**Selection among crystals of space group C2/m by minimum direct gap**

Problem: which of 10 crystals of space group C2/m has a minimum direct gap of 3.938 eV within 0.100 eV? The minimum direct gap is calculated one candidate at a time with r2SCAN+D3(BJ) in VASP 6.6.1. All calculations use structures previously relaxed with PBE+D3(BJ). The mean atomic mass of each candidate, known beforehand, is given in the table.

```
candidate,mean atomic mass (u)
MgHgS10,45.5
Sn3Se2S4,71.4
CdHgCl4,75.8
LiBiCl4,59.6
CdPTe3,105.2
AlCl3,33.3
InS,73.4
InTe,121.2
MgZnH4O4,15.8
InSe,96.9
```

For crystals of space group C2/m, earlier results indicate that the minimum direct gap is mostly smaller where the mean atomic mass is higher. The search uses this as a guide. The first run, on CdPTe3, yields 0.792 eV. The value is below the target, which calls for a lower mean atomic mass. MgHgS10, at 45.5 u, gives 0.399 eV. Deviation: the result for MgHgS10 lies further from the target, although its mean atomic mass suggested otherwise. The mean atomic mass is not decisive by itself. The search is continued. Since the value lies below the target, MgZnH4O4 is chosen for its lower mean atomic mass of 15.8 u. It yields 3.938 eV. This is the crystal sought. The search is complete after three runs.